The pressure is sought at which MgTiO3 (P4mm) has a volume per atom of 10.96 Å³ within 0.08 Å³. Each run is a PET-OMAD-S calculation in UPET. Calculations are available only at 0, 5, 10 and 15 GPa.

First run: 15 GPa, with 10.59 Å³.

The value so far is too low. Since pressure lowers the volume per atom, the next setting is 10 GPa, which gives 10.95 Å³. The result is within the tolerance, so the search stops here, after two runs.